The search covers 9 crystals that contain indium and stops at one whose effective electron mass is 0.32 mₑ, within 0.01 mₑ. Calculations use PBE in VASP, one candidate per run.

The following table lists the band gap for each candidate, taken from earlier calculations.

```
candidate          band gap (eV)
In2BN3 (P6_3mc)             0.30
Sc2GaIn2N5 (R3m)            1.56
YAl2InO6 (Imm2)             2.29
Al2In2CdHgO8 (Pm)           0.50
ScIn3O6 (P-3m1)             1.10
ScAlIn2N4 (P4mm)            0.48
YScIn2O6 (P-3m1)            1.97
Sc2GaInN4 (R3m)             1.22
Ga2InP3 (R3)                0.80
```

The choice of candidate follows a trend from earlier results for crystals that contain indium: where the band gap is larger, the effective electron mass is mostly larger as well. The first candidate is ScAlIn2N4, with an effective electron mass of 0.13 mₑ. To raise the result, the search moves to a larger band gap, choosing YScIn2O6 (1.97 eV). Its result is 0.32 mₑ. This crystal is the one that was looked for, and the search ends after two runs.